The question here is which of the 12 crystals of four elements comes to an estimated Vickers hardness of 3.7 GPa, to within 0.2 GPa. Calculations are done one candidate at a time, with PET-OMat-S+D3(BJ) in UPET. Previous calculations supply the formation energy of each candidate, shown in the table that follows.

\begin{tabular}{lr}
\hline
candidate & formation energy (eV/atom) \\
\hline
Ga4InSbAs4 (R3m) & -0.1960 \\
AlIn3Sb2P2 (Amm2) & -0.1001 \\
Si2Ge3SnN8 (Pm) & -0.4242 \\
AlGaInAs3 (Cm) & -0.2688 \\
Ga4In2Sb3As3 (P3m1) & -0.1385 \\
Al3In2SbAs4 (R3m) & -0.2117 \\
GaIn4AsP4 (Cm) & -0.2102 \\
Ga2In3Sb2As3 (R3m) & -0.1140 \\
Ga3InSbAs3 (Cm) & -0.1944 \\
Al2InSb2As (Cm) & -0.1235 \\
AlGa2Sb2As (Imm2) & -0.1463 \\
Ga2B3PN4 (Imm2) & -0.4977 \\
\hline
\end{tabular}

The choice was guided by earlier results for crystals of four elements: where the formation energy is higher, the estimated Vickers hardness is mostly lower.

1. The search begins with Ga2B3PN4, whose estimated Vickers hardness comes out at 24.2 GPa.
2. To bring the value down, a candidate with a higher formation energy is needed. AlIn3Sb2P2, whose formation energy is −0.1001 eV/atom, gives 3.9 GPa.

The search ends with this crystal, whose result is within the tolerance.